Setting the volume per atom of CrCS (Pmn2_1) through the choice of biaxial strain in the (001) plane

The aim is the biaxial strain in the (001) plane that brings the volume per atom of CrCS (Pmn2_1) to 10.62 Å³, within 0.02 Å³. Calculations with LDA in CP2K 2026.2 answer this. Computations were restricted to -0.8, 0, +0.8 and +1.6 %.

The calculation at 0 % comes first and gives 10.50 Å³. The value so far is too low. Since stretching a crystal usually gives it more volume, the next setting is +1.6 %, which gives 10.75 Å³.

From a straight line through the last two results, the target lies at about +0.77 %. We run at +0.8 %, the nearest setting available, and obtain 10.62 Å³. This meets the target within tolerance, which ends the search.